Runs with PBE+D3(BJ) in GPAW are used to determine the biaxial strain in the (0001) plane at which GaS (P6_3/mmc) has a density of 3.77 g/cm³, within 0.01 g/cm³. Calculations are available only at -1, 0, +1 and +2 %.

A first run at 0 % yields 3.88 g/cm³. At this stage the result is too high. It is known that stretching a crystal usually lowers its density, so the search moved to +1 %, which gave 3.83 g/cm³.

On a linear estimate from the two latest runs, the target lies near +2.2 %. The nearest setting is +2 %, giving 3.78 g/cm³. The target is met at +2 %, where the value is 3.78 g/cm³. The search took three runs.